Using PBE in VASP, we search for the thickness of a film with (010) faces that brings the density of states near the Fermi level of NiPtRu2 (C2/m) to 1.717 states/eV per atom, accepting any result within 0.020 states/eV per atom. Only the settings 4, 5.4, 6.7 and 8.1 Å are available for runs.

The search begins at 5.4 Å, with a result of 1.885 states/eV per atom.

That is too high, and one run does not tell us which way to go, so we made a second run at 6.7 Å. It gives 1.790 states/eV per atom.

The direction was right, but the step was too short. At 8.1 Å, further along, the result is 1.725 states/eV per atom.

That result falls inside the tolerance, and the search ends after three runs.